Using PBEsol in Quantum ESPRESSO, we search for the biaxial strain in the (0001) plane at which the elastic constant C13 of CaGaSiH (P3m1) equals 20 GPa to within 1 GPa. The calculations, however, can be carried out only at -3, -1.5, 0, +1.5 and +3 %, so any answer has to come from among these settings.

At 0 %, the first calculation gives a value of 25 GPa. That lies above the target. With only one run we do not yet know which way to move, so we add a run at -3 %, which yields 31 GPa. Fitting a straight line to the last two points, we expect the target at about +2.5 %, so the next run is at +3 %, the nearest available setting. It yields 19 GPa. The result therefore lies close enough to the target of 20 GPa, and we stop after three runs.